**Reaching a target uniaxial stress in SnC (P6_3mc) through the strain along [1-100] under uniaxial stress**

To find the strain along [1-100] under uniaxial stress at which SnC (P6_3mc) has a uniaxial stress of −3.001 GPa (within 0.700 GPa), I ran WC calculations in SIESTA. Only -3, -1.5, +1.5 and +3 % are available as settings for the runs.

A first calculation at +1.5 % returns 3.239 GPa.

So far the value is too high. The next setting follows from the fact that more stretching needs more tensile stress, which points to −1.5 %. Its result is −3.423 GPa.

This is close enough to −3.001 GPa, and the search ends after two runs.

The runs, interpolated, place exactly −3.001 GPa at around −1.31 %.